The aim is to find the biaxial strain in the (110) plane for which GaCuSe2 (I-42d) has a minimum direct gap of 1.339 eV, with a tolerance of 0.008 eV. Each run is a calculation with HSEsol in VASP. Keep in mind that runs exist for 0, +0.75, +1.5 and +2.25 % only.

We start at 0 %, which gives 1.411 eV. The first run was made at an extreme setting, and the result was above the target. Only one side of the range is left to try. With +1.5 % the value is 1.338 eV. The result lies within the tolerance, and no further runs are needed. Between the runs, the value should pass exactly 1.339 eV at about +1.479 %, judging by interpolation.